Calculations with r2SCAN in GPAW are used to find the thickness of a film with (010) faces at which the electron affinity of Al2AsN (Cm) comes to 3.698 eV, allowing a deviation of 0.009 eV. Only the settings 3.6, 5.4, 7.1 and 8.9 Å are accessible to calculation.

A first calculation at 7.1 Å yields 3.672 eV.

Being too low, this value calls for a second run, since the direction of change cannot be inferred from one result. At 8.9 Å the value is 3.695 eV.

It agrees with the target of 3.698 eV within the tolerance, which concludes the search.